### Which of the crystals that contain yttrium has the maximum zone-centre phonon frequency without LO shift we want

You wanted to know which of the 11 crystals that contain yttrium has a maximum zone-centre phonon frequency without LO shift of 284.79 cm⁻¹, within 20.00 cm⁻¹. Since the maximum zone-centre phonon frequency without LO shift has to be calculated for one candidate at a time, I ran them one after another with PET-OMat-S in UPET 0.3.1.

The table below lists the mean nearest-neighbour distance of each candidate, taken from earlier calculations.

```json
[
  {"candidate": "YGaN2 (P-4m2)", "mean nearest-neighbour distance (Å)": 2.09},
  {"candidate": "Y2Sc4GaN7 (R3m)", "mean nearest-neighbour distance (Å)": 2.29},
  {"candidate": "YZn3C2 (P6/mmm)", "mean nearest-neighbour distance (Å)": 2.38},
  {"candidate": "Y2Sc2InN5 (R3m)", "mean nearest-neighbour distance (Å)": 2.34},
  {"candidate": "Y3GaN4 (P-43m)", "mean nearest-neighbour distance (Å)": 2.14},
  {"candidate": "SrYMg4 (P6_3mc)", "mean nearest-neighbour distance (Å)": 3.24},
  {"candidate": "YInAg (I4mm)", "mean nearest-neighbour distance (Å)": 3.05},
  {"candidate": "YS (rock salt)", "mean nearest-neighbour distance (Å)": 2.76},
  {"candidate": "YGaInP3 (C2/m)", "mean nearest-neighbour distance (Å)": 2.67},
  {"candidate": "YScInN3 (Cm)", "mean nearest-neighbour distance (Å)": 2.30},
  {"candidate": "Y2GeTe4 (I-4m2)", "mean nearest-neighbour distance (Å)": 3.05}
]
```

Among crystals that contain yttrium, a larger mean nearest-neighbour distance has mostly gone with a lower maximum zone-centre phonon frequency without LO shift in earlier results, which helped decide which candidate to try.

I started with YZn3C2, whose maximum zone-centre phonon frequency without LO shift came out at 340.52 cm⁻¹. That is too high, so next I took a crystal with a larger mean nearest-neighbour distance: YGaInP3, whose mean nearest-neighbour distance is 2.67 Å. It gave 318.69 cm⁻¹. This was too high, which called for a larger mean nearest-neighbour distance. I chose YS at 2.76 Å, and the result was 281.92 cm⁻¹. This is therefore the crystal the search was meant to find, reached after three runs.